Which share of P replaced by Si brings the lattice parameter a of FePS (P2_1/c) to 5.5359 Å, within 0.0030 Å? CHGNet 0.3.0 calculations in the chgnet package give the answer. Calculations can be done at 0, 6.25, 12.5 and 25 % and at no other settings.

Starting at 6.25 % gives 5.5536 Å. Too high. One run gives no direction, so the second is at 12.5 %, giving 5.5697 Å. Turning to the other side, a run at 0 % gives 5.5371 Å. The target, 5.5359 Å, is reached within tolerance, so the search ends here after three runs.